To identify the pressure giving a volume per atom of 29.117 Å³ (tolerance 0.100 Å³) for AlIn2Sb2As (Imm2), we performed PBE+D4 calculations in CP2K 2026.2 at several settings. Runs are available at 0, 1.5, 3 and 4.5 GPa and at no other settings.

At 0 GPa, the calculated value is 30.712 Å³. Because pressure lowers the volume per atom, a result that is too high points towards 3 GPa. The calculation at that setting gives 29.102 Å³. This lies within the tolerance, and the search ends here.